Among 10 crystals that contain iodine, which one reaches a formation energy of -0.6016 eV/atom, within 0.0400 eV/atom? Calculations with r2SCAN in VASP go through them one at a time. Here is the mean nearest-neighbour distance for each candidate, taken from earlier calculations.

| candidate | mean nearest-neighbour distance (Å) |
|---|---|
| Bi4Se4IBr3 (Pm) | 2.851 |
| MgCuPI (Pmm2) | 2.449 |
| Rb2SnI4BrCl (I4mm) | 2.996 |
| ScCu2IN2 (P-6m2) | 2.176 |
| Cs2AlAuI6 (P4/mmm) | 3.057 |
| Cs4Au4I3Br9 (Amm2) | 2.802 |
| SrZrPI (R3m) | 2.847 |
| AgBiI4 (Imma) | 3.058 |
| Cs2Sn2IBr4Cl (P4/mmm) | 3.121 |
| MnGaS2I (P2/m) | 2.505 |

Earlier results for crystals that contain iodine show that those with a larger mean nearest-neighbour distance mostly have a lower formation energy, which helps guide the choice. The first candidate is ScCu2IN2, with a formation energy of -0.2557 eV/atom. Above target. Next is MgCuPI, chosen for its larger mean nearest-neighbour distance (2.449 Å), and it gives -0.3744 eV/atom. By a straight line through the two latest points, the target corresponds to a mean nearest-neighbour distance of about 2.972 Å. We pick Rb2SnI4BrCl, at 2.996 Å, and get -1.3102 eV/atom. Joining the last two results with a straight line suggests a mean nearest-neighbour distance near 2.582 Å. Among those left, MnGaS2I is nearest with 2.505 Å. It comes out at -0.5906 eV/atom. This crystal fits the target, and the search ends here.